## Finding the biaxial strain in the (0001) plane that gives CrFeCN (P3m1) a target density of states near the Fermi level

The goal is the biaxial strain in the (0001) plane that brings the density of states near the Fermi level of CrFeCN (P3m1) to 0.635 states/eV per atom, within 0.005 states/eV per atom. We calculate with PBEsol in Quantum ESPRESSO. All structures use geometries that PBE relaxed beforehand. The data set contains runs at -2.4, -1.6, -0.8 and 0 % only.

At 0 %, the first calculation yields 0.700 states/eV per atom.
A value that is too high at the outermost setting leaves only one direction open. The search therefore tries −1.6 % next and obtains 0.636 states/eV per atom.
That matches the target of 0.635 states/eV per atom within the tolerance, and the search ends after two runs.